## Control of mean nearest-neighbour distance in GaAlAs2 (P3m1) by biaxial strain in the (0001) plane

At what biaxial strain in the (0001) plane does the mean nearest-neighbour distance of GaAlAs2 (P3m1) reach 2.4491 Å, within 0.0020 Å? Calculations with GFN1-xTB in tblite are used to answer this. The available settings are limited to -2, -1, 0, +1 and +2 %.

We start at 0 %, which gives 2.4405 Å. It is known that stretching a crystal usually moves its atoms apart. With the value so far too low, the search moves to +2 %, which yields 2.4536 Å.

A linear estimate from the last two runs places the target near +1.3 %. The closest setting that can be run is +1 %, and it gives 2.4487 Å. With this result inside the tolerance, the search is complete after three runs.

The table below lists all runs described above, in the order in which they were performed.

```
strain (%)	mean nearest-neighbour distance (Å)
0	2.4405
2	2.4536
1	2.4487
```